Determination of the pressure at which Sn (diamond) attains a prescribed volume per atom

For Sn (diamond), the pressure is sought at which the volume per atom amounts to 27.53 Å³, with a tolerance of 0.60 Å³. Calculations with PBE in the unnamed code serve to find it. The settings open to calculation are restricted to -2, -1, 0, 0.9, 2.1, 4.5, 9, 15, 22.5 and 30 GPa.

A value of 36.87 Å³ results from the first run, at 0 GPa. The value obtained so far is too high. Since pressure lowers the volume per atom, the next run is made at 4.5 GPa, which gives 33.38 Å³. A linear estimate from the last two runs places the target at about 12.04 GPa. The run is therefore made at 15 GPa, the nearest available setting, and yields 29.09 Å³. From a straight line through the two most recent results, the target is expected at about 18.82 GPa. At 22.5 GPa, the closest setting available, 27.24 Å³ is obtained. The tolerance is thereby met, and no further runs are needed.